Among 14 crystals that contain tin, one with a band gap of 1.431 eV is wanted, to within 0.060 eV. The band gap is obtained for each candidate in turn with LAK, using VASP. All crystal structures were relaxed beforehand with PBE. The mean atomic mass of each candidate is already known and is listed below.

<table>
<tr><th>candidate</th><th>mean atomic mass (u)</th></tr>
<tr><td>CdW6SnSe6 (P-6)</td><td>129</td></tr>
<tr><td>Sr2SnPbO6 (Fm-3m)</td><td>60</td></tr>
<tr><td>Ni3Sn (Fm-3m)</td><td>74</td></tr>
<tr><td>SiGe2Sn (P3m1)</td><td>73</td></tr>
<tr><td>Al2SnPbO6 (Imm2)</td><td>48</td></tr>
<tr><td>MgSn5O6 (Cm)</td><td>59</td></tr>
<tr><td>Si5SnC6 (P3m1)</td><td>28</td></tr>
<tr><td>SnPb6S7 (R-3m)</td><td>113</td></tr>
<tr><td>MgSnN2 (Ima2)</td><td>43</td></tr>
<tr><td>SnPb3 (Fm-3m)</td><td>185</td></tr>
<tr><td>Zn2GeSnO6 (R3)</td><td>42</td></tr>
<tr><td>Si3Ge4Sn3 (Cm)</td><td>73</td></tr>
<tr><td>SiGeSn (Pm)</td><td>73</td></tr>
<tr><td>SiSn (CsCl type)</td><td>73</td></tr>
</table>

Previous work on crystals that contain tin shows that a higher mean atomic mass usually goes with a smaller band gap. Within crystals that contain tin, this serves as a guide when choosing which candidate to calculate.

The first calculation, for CdW6SnSe6, yields 0.000 eV.

This is too low, so the next candidate has a lower mean atomic mass: Al2SnPbO6, with 48 u. It gives 1.444 eV.

Being within the tolerance, this crystal satisfies the search, and no further candidates are examined.